What we want is the biaxial strain in the (001) plane at which GaIn2AsP2 (Imm2) has a density of 4.69 g/cm³, give or take 0.01 g/cm³. To find it, we run PBE calculations in ABINIT. The runs available to us cover -0.75, 0, +0.75 and +1.5 %, and nothing in between.

Our first run is at 0 %, and it returns 4.72 g/cm³. Here is the reasoning. The value is too high, and stretching a crystal usually lowers its density. Following that, we pick +0.75 % and get 4.69 g/cm³. That is within the tolerance, so we stop.